For 9 crystals of two elements, the volume per atom is not yet known. The crystal that reaches 13.95 Å³, within 0.60 Å³, is located by calculating the candidates successively with LAK in VASP 6.6.1. The candidates, together with their known mean atomic mass, are as follows:

```
candidate    structure  mean atomic mass (u)
HfCo         CsCl type                 118.7
HoBi         CsCl type                 187.0
HfOs         CsCl type                 184.4
BAs        zinc blende                  42.9
EuS          rock salt                  92.0
LiSi             Fd-3m                  17.5
LaH3             Fm-3m                  35.5
ZrTi            P4/mmm                  69.5
TaCo3       Cu3Au type                  89.4
```

Earlier results for crystals of two elements show that those with a higher mean atomic mass mostly have a larger volume per atom. This guides the choice of candidates.

For HfCo, the first candidate, the calculation yields 16.68 Å³. Being too high, this result points to a crystal with a lower mean atomic mass. The choice falls on EuS (92.0 u), which yields 26.42 Å³. The result for EuS moved away from the target, contrary to the rule of thumb. The mean atomic mass is therefore not the only factor, and the search continues. A lower mean atomic mass is called for, as the last value was too high. For LaH3, with a mean atomic mass of 35.5 u, the calculation gives 11.21 Å³. A straight line through the last two results places the target at a mean atomic mass of about 45.7 u. Of the remaining candidates, BAs comes nearest (42.9 u), and it gives 14.08 Å³. This crystal is the one sought, and the search concludes after four runs.